This search targets a work function of 3.958 eV (within 0.008 eV) for SrIn2Pt (Cmcm), varying the thickness of a film with (001) faces. All runs use PBEsol in VASP 6.6.1. Runs can be performed at 3.9, 7.9, 11.8 and 15.7 Å, but not at any intermediate setting.

Our first run is at 11.8 Å and gives 3.942 eV. The result falls short of the target, and with one point the direction is unclear. At 3.9 Å we obtain 3.724 eV.

Wrong direction. A run at 15.7 Å, on the opposite side, gives 3.963 eV. This matches the target of 3.958 eV within the tolerance, so the search ends.